# Search over pressure for a target mean nearest-neighbour distance of Zr2Ni (I4/mcm)

This section records a search for the pressure at which the mean nearest-neighbour distance of Zr2Ni (I4/mcm) equals 2.6909 Å to within 0.0020 Å. All runs used PET-MAD-S 1.6 in UPET. Calculations are possible at 0, 1.5, 3 and 4.5 GPa only, and at no other setting.

My first run was at 1.5 GPa, and the result is 2.7036 Å. So far the value is too high. Since pressure usually brings the atoms closer together, I moved to 4.5 GPa, which gives 2.6785 Å.

A straight line through the two latest runs points to about 3.0 GPa. The nearest available setting is 3 GPa, where I obtained 2.6912 Å. With this result the search is finished, after three runs in total.